Share of Mo replaced by Ta and the volume per atom of WMo3N4 (P-6m2): locating a target value

The task is to find the share of Mo replaced by Ta at which WMo3N4 (P-6m2) has a volume per atom of 9.93 Å³. A deviation of 0.03 Å³ is allowed. Each run is a calculation with PBEsol, done in the unnamed plane-wave code. The runs can be done at 0, 33.3, 66.7 and 100 %. No other settings are possible.

Start with 100 %. The calculation returns 10.47 Å³.
Step 2. The value from the first run is too high. That run used an end setting, so all remaining settings lie on one side of it. We take 33.3 % next. The result is 10.13 Å³.
The last step went the right way, but not far enough. So the next run is at 0 %, further on. It gives 9.95 Å³.
This meets the target of 9.93 Å³ within the tolerance. The search took three runs.